The share of In replaced by Ga is sought at which the Debye temperature of ScIn3O6 (R3) comes to 443.50 K, to within 5.00 K. Runs use SevenNet-l3i5 with SevenNet. Calculations are available only at 0, 33.3, 66.7 and 100 %.

At 100 %, the starting point, the result is 554.80 K. Because the first run, at the end of the range, gave too high a value, all remaining candidates lie on one side. The next is 33.3 %, with a result of 477.11 K. A linear estimate through the last two points gives about 4 %, so the next run is at 0 %. It yields 445.32 K. This satisfies the tolerance. No more settings are tried.

In the following table, the runs are listed in the order in which they were carried out.

```
share replaced (%),elastic Debye temperature (K)
100,554.80
33.3,477.11
0,445.32
```